## Screening films that contain antimony for a target ionisation energy

The question here is which of 12 films that contain antimony has an ionisation energy of 5.091 eV, to within 0.030 eV. I calculated the ionisation energy of the candidates one after another with LDA, using CP2K. The band gap of every candidate is known from earlier calculations and is given in the following table.

```
candidate             crystal structure                     film  band gap (eV)
GaInSbP(11-20)                     P3m1                    6.3 Å          0.188
GaInSb2(11-20)                     P3m1                    8.9 Å          0.922
HgGeSb2(11-20)                      R3m                    4.5 Å          0.484
Zn7Al7Sb2P5S7(11-20)                  –  13 Å, Sb at the surface          1.527
AlGaSbAs(11-20)                     R3m                    8.3 Å          0.810
In3SbAsP(100)                      Imm2                    8.6 Å          0.606
Al2InSbAs2(100)                    Imm2                    8.4 Å          0.838
Ga2SbP(11-20)                      P3m1                    8.1 Å          1.024
Si15Sb2N18(0001)                      –   7 Å, Sb at the surface          1.397
AlBSb2(11-20)                       R3m                    4.0 Å          1.141
AlGa4Sb5(100)                      Imm2                    8.7 Å          0.586
BiSbTe2S(010)                        Pm                   14.7 Å          0.382
```

The choice of candidates was guided by earlier results for films that contain antimony, in which a larger band gap was mostly accompanied by a higher ionisation energy.

The search opened with AlBSb2(11-20), which yielded 5.340 eV. The result lies above the target, which calls for a smaller band gap. I took AlGaSbAs(11-20), at 0.810 eV, and its calculation gave 5.009 eV. A straight line through the last two results puts the target at a band gap of about 0.892 eV. Of the remaining candidates, GaInSb2(11-20) comes closest, at 0.922 eV, and it gave 4.901 eV. With GaInSb2(11-20), the value went the wrong way, despite the rule of thumb. I conclude that the band gap is not all that counts, and I continued with the remaining candidates. With the result too low, I selected Ga2SbP(11-20), which has a larger band gap of 1.024 eV. It yielded 5.092 eV. With this result inside the tolerance, I identified this crystal as the one sought.